Finding the biaxial strain in the (111) plane that gives Mo (bcc) a set mean nearest-neighbour distance

At which biaxial strain in the (111) plane does the mean nearest-neighbour distance of Mo (bcc) reach 2.7216 Å, within 0.0020 Å? PET-MAD-S 1.6 calculations in UPET answer this. You can run the calculation at -2.25, -1.5, -0.75 and 0 %, but at no other setting.

The first run, at 0 %, gives 2.7391 Å.

So far the result is too high, and stretching a crystal usually moves its atoms apart. The search therefore moves to −1.5 % and obtains 2.7060 Å.

The linear estimate from the last two runs is about −0.79 %, so the next run is at −0.75 %, the closest available setting: 2.7223 Å.

The result is close enough to 2.7216 Å, and the search ends here.